# Finding the biaxial strain in the (100) plane that gives Si5Ge3Sn4 (Cm) the wanted mean nearest-neighbour distance

We want to find the biaxial strain in the (100) plane at which Si5Ge3Sn4 (Cm) has a mean nearest-neighbour distance of 2.480 Å, give or take 0.001 Å. To find it, we run PBEsol in VASP. Runs exist for 0, +1, +2 and +3 %. Those are the only settings we can pick from.

We start at 0 % and get 2.470 Å. The current value is too low. It is known that stretching a crystal usually moves its atoms apart. Following that, the next setting is +2 %, with a result of 2.490 Å.

A linear estimate from the last two points puts the target near +1.0 %. So we go to +1 %, the closest available setting, and get 2.480 Å. So the answer is +1 %, where the result is 2.480 Å. It took three runs to get there.